### Screening films with (11-20) faces that contain oxygen by electron affinity

The aim is to find, among 8 films with (11-20) faces that contain oxygen, one whose electron affinity comes to 4.239 eV, within 0.090 eV. I ran PBEsol in the unnamed code for one candidate at a time.

For reference, this table shows the band gap of each candidate from earlier calculations.

```
candidate           crystal structure   film  band gap (eV)
La3YO6(11-20)                    P3m1  7.7 Å           2.88
MgO(11-20)                   P6_3/mmc  7.0 Å           3.04
NaTaO3(11-20)                     R3c  5.5 Å           3.86
Sc6TeO12(11-20)                   R-3  9.2 Å           3.22
LiTaO3(11-20)                     R3c  7.7 Å           3.13
NaBiO3(11-20)                     R-3  5.6 Å           1.02
Al2O3(11-20)                      R-3  9.6 Å           3.71
Cd2H2BrClO2(11-20)               P3m1  9.2 Å           2.61
```

In my earlier results for films with (11-20) faces that contain oxygen, those with a larger band gap mostly have a smaller electron affinity. I used this to guide the choice, but only within films with (11-20) faces that contain oxygen.

1. For the first candidate, LiTaO3(11-20), I obtained 3.914 eV.
2. The value lies below the target, so I went on to La3YO6(11-20), whose band gap is smaller (2.88 eV). It gave 1.250 eV.
3. Against the rule of thumb, La3YO6(11-20) took the value further from the target. The band gap evidently does not decide everything, but I continued the search. To bring the value up, I turned to a crystal with a smaller band gap. That was NaBiO3(11-20), at 1.02 eV, which gave 5.601 eV.
4. Too high. I picked Cd2H2BrClO2(11-20) next, with a larger band gap of 2.61 eV, and obtained 4.212 eV.

Cd2H2BrClO2(11-20) gives 4.212 eV, close enough to 4.239 eV. In total I needed four runs.